We want the minimum direct gap of YTaPb2O6 (P4/mmm) to be 1.56 eV, within 0.01 eV. The question is which pressure gives this. Calculations with PBE in Quantum ESPRESSO 7.5 answer it. Calculations are available only at 0, 4, 8 and 12 GPa.

The first run is at 0 GPa. It gives 1.73 eV.

The first run used a setting at one end of the range, and its value is too high. Only settings on one side remain. The next run uses 8 GPa. It gives 1.57 eV. This meets the target of 1.56 eV within the tolerance. The search took two runs.